### Young's modulus across crystals that contain nitrogen: looking for a match

Target: a Young's modulus of 441.6 GPa, within 10.0 GPa, among 12 crystals that contain nitrogen. Calculations are rev-vdW-DF2 in CP2K, one candidate per run. I collected the formation energy of the candidates from earlier calculations:

```
candidate	formation energy (eV/atom)
ZrN (rock salt)	-1.962
ScN (rock salt)	-2.217
YAlN2 (R-3m)	-1.489
Sn3N4 (I-43d)	0.314
InN (wurtzite)	-0.023
InBSbN (P3m1)	0.142
ZrNbCN (P4/mmm)	-1.158
YSc2N3 (Immm)	-2.072
ScInN2 (R-3m)	-0.991
InN (rock salt)	0.153
HfTiN2 (P4/mmm)	-2.009
TaNbN (P4/nmm)	-0.907
```

From what I have seen before for crystals that contain nitrogen, the Young's modulus tends to fall as the formation energy rises. I pick candidates on that basis. The first candidate is TaNbN, and its Young's modulus comes out as 296.3 GPa. To bring the value up I chose HfTiN2, whose formation energy of −2.009 eV/atom is lower. Its result is 436.5 GPa. That matches 441.6 GPa within tolerance, so I have my crystal.